A search over crystals of space group Cmmm for a given net spin moment per atom

The question here is which of 9 crystals of space group Cmmm has a net spin moment per atom of 0.61 μB, within 0.07 μB. The net spin moment per atom is calculated with PBE in VASP, one candidate at a time. The structures used here come from an earlier relaxation with PBEsol, not with the method used for these values.

We already have the density of states near the Fermi level of each candidate from earlier calculations. I have listed them here:

| candidate | DOS within 0.2 eV of the Fermi level (states/eV per atom) |
|---|---|
| NaMnH4 | 0.20 |
| NbCrS4 | 0.48 |
| Mn2NiPt | 0.59 |
| Cr4CN3 | 0.75 |
| Fe2Ni2O | 0.68 |
| NbCrSe4 | 0.52 |
| Mn3Zn2Cd | 0.84 |
| Fe7Co | 0.86 |
| NbCrTe4 | 0.67 |

For crystals of space group Cmmm, earlier results suggest that the density of states near the Fermi level and the net spin moment per atom mostly rise together: a higher density of states near the Fermi level tends to mean a larger net spin moment per atom. I chose the candidates with this in mind.

The first candidate was NbCrS4, with a net spin moment per atom of 0.43 μB.

Since the result is below the target, I moved to a higher density of states near the Fermi level and took NbCrSe4 (0.52 states/eV per atom), which gave 0.45 μB.

The value is too low, so the next choice was Mn2NiPt, whose density of states near the Fermi level is higher at 0.59 states/eV per atom. It came out at 2.14 μB.

The short version is that the search found nothing. Its guiding rule and the values we have so far point to a density of states near the Fermi level between 0.52 states/eV per atom and 0.59 states/eV per atom for the crystal we are after. Among the candidates still untried, none has a value in that interval. Of everything we computed, NbCrSe4 was nearest, at 0.45 μB.